For MgSe (wurtzite), we look for the pressure that gives a minimum direct gap of 2.84 eV, to within 0.02 eV. Each run is a PBEsol calculation in VASP. We can carry out runs at 0, 1.5, 3, 4.5 and 6 GPa and at no other settings.

The first run, at 0 GPa, gives 2.52 eV. Starting at an end of the range gave a value that was too low. That leaves a single direction to search in, and the next choice is 1.5 GPa. It yields 2.64 eV. By a straight-line estimate from the two latest runs, we need about 4.0 GPa. The closest setting is 4.5 GPa, which gives 2.83 eV. This meets the tolerance, and no further runs are needed.